MgZn3O4 (Cc) and its volume per atom: a scan of biaxial strain in the (001) plane

Runs with r2SCAN in VASP are used to determine the biaxial strain in the (001) plane at which MgZn3O4 (Cc) has a volume per atom of 11.53 Å³, within 0.02 Å³. The settings open to calculation are limited to -3, -2, -1 and 0 %.

The search begins at 0 %, which gives 11.85 Å³. At this stage the result is too high. It is known that stretching a crystal usually gives it more volume, so the search moved to -1 %, which gave 11.75 Å³.

The last two runs, joined by a straight line, reach the target at approximately -3.2 %. The next run is therefore at -3 %, which gives 11.53 Å³. This lies within the tolerance, so the search ends here.